### LiScS2 (R-3m): tuning the effective electron mass through the pressure

Calculations with LDA in VASP 6.6.1 are used to find a pressure for LiScS2 (R-3m). At that setting, the effective electron mass should equal 0.421 mₑ within 0.005 mₑ. The crystal structures had been relaxed beforehand with PBEsol. Only the settings 0, 2, 4 and 8 GPa can be computed. Values between them are not available.

We begin at 0 GPa. The result is 0.524 mₑ.

The value from the first run is too high. That run used the outermost setting, so nothing lies further in that direction. We therefore turn to 4 GPa, and obtain 0.465 mₑ.

A linear estimate from the last two results points to about 7.0 GPa. We take the closest setting, 8 GPa, and obtain 0.423 mₑ.

This is within the tolerance. No further run is needed.